To determine at which pressure the lattice parameter c of BaMg2Sb2 (P-3m1) comes to 8.090 Å (within 0.010 Å), we performed a series of LAK calculations with VASP. Runs can be carried out only at 0, 1.5, 3 and 4.5 GPa, with no intermediate settings.

A first calculation at 0 GPa gives a value of 8.285 Å.

With the current value too high, the choice of the next setting follows from the fact that pressure usually shortens the lattice parameters. Accordingly, 3 GPa is calculated next and yields 8.095 Å. The result lies close enough to 8.090 Å to fall within the tolerance, and no further runs are needed.